Matching a target electron affinity across films that contain sodium

This page follows a search among 11 films that contain sodium for an electron affinity of 1.71 eV, within 0.09 eV. Each candidate gets its own PBEsol calculation in GPAW. We take the structures from an earlier relaxation with PBE. For each candidate, we already know the band gap from previous calculations. The table collects these values.

```
candidate        crystal structure                     film  band gap (eV)
NaBiSe2(001)                 Fd-3m                   15.1 Å            1.3
NaCuO2(010)                   C2/m                    8.3 Å            0.5
Na2ZnSnSb2(100)                  –   9 Å, Sn at the surface            0.2
KNa2I3(001)                      –  11 Å, Na at the surface            3.3
NaLiSe(110)                      –  10 Å, Li at the surface            2.2
NaAgSe(110)                      –  10 Å, Ag at the surface            0.5
Na2HgO2(110)                I4/mmm                    9.8 Å            1.8
NaYF4(11-20)                  R-3m                    3.9 Å            6.7
NaLiC2(100)                   Imm2                    6.1 Å            3.3
NaS(11-20)                P6_3/mmc                   11.3 Å            1.1
Na3PSe4(100)               P-42_1c                   11.1 Å            1.4
```

Earlier results for films that contain sodium suggest a rule of thumb. If the band gap is larger, the electron affinity is mostly smaller, and this steers the search.

The first candidate is Na3PSe4(100), and its electron affinity comes out as 3.98 eV.

Since the value is too high, we try NaYF4(11-20), which has a larger band gap (6.7 eV). It gives 1.70 eV.

The search therefore ends with this crystal as the one we are looking for.